This section searches 15 crystals of space group P4/mmm for a crystal with an elastic constant C33 of 336 GPa, allowing a deviation of 10 GPa. Calculations with SevenNet-0 in SevenNet are carried out for one candidate after another.

The table below lists the volume per atom of each candidate, taken from earlier calculations.

| candidate | volume per atom (Å³) |
|---|---|
| Sc2GaInN4 | 11.567 |
| KHf2BiO6 | 14.033 |
| SrSn2PbO6 | 13.963 |
| HfTiCN | 11.098 |
| Ti2CoCu | 13.672 |
| Ca2MgAsN | 19.561 |
| Sc2AlGaN4 | 10.437 |
| YAlN2 | 12.242 |
| ScTaCo2 | 14.906 |
| TaRhRu2 | 14.873 |
| Sr2TaFeO6 | 13.081 |
| TaCo6W | 11.907 |
| Sc3GaN4 | 11.041 |
| Cs2IBr | 47.406 |
| Ca2TiNbO6 | 12.559 |

Among crystals of space group P4/mmm, a larger volume per atom has mostly gone with a lower elastic constant C33 in earlier results, and the search makes use of this.

For the first candidate, Ca2MgAsN, the calculated elastic constant C33 is 154 GPa. The result lies below the target, so the search turns to Sc2AlGaN4, whose volume per atom of 10.437 Å³ is smaller. Its calculated value is 382 GPa. From the last two results, a linear estimate puts the target at a volume per atom of about 12.278 Å³. The best match among the remaining candidates is YAlN2, with 12.242 Å³. It gives 332 GPa. This crystal meets the target of 336 GPa within the tolerance, and the search ends after three runs.